The share of Zn replaced by Cd at which the mean nearest-neighbour distance of Mg2Zn3O5 (Cm) reaches 2.0126 Å, within 0.0030 Å, is sought here by calculations with MACE-MPA-0 in MACE 0.3.16. The settings considered here are restricted to 0, 33.3, 66.7 and 100 %.

The first run, at 100 %, yields 2.0606 Å. The first calculation used the setting at one end of the range and gave a value above the target. The search was accordingly restricted to the remaining side, where 33.3 % yielded 2.0137 Å. The target is thus reached within the tolerance, and the search was completed after two runs.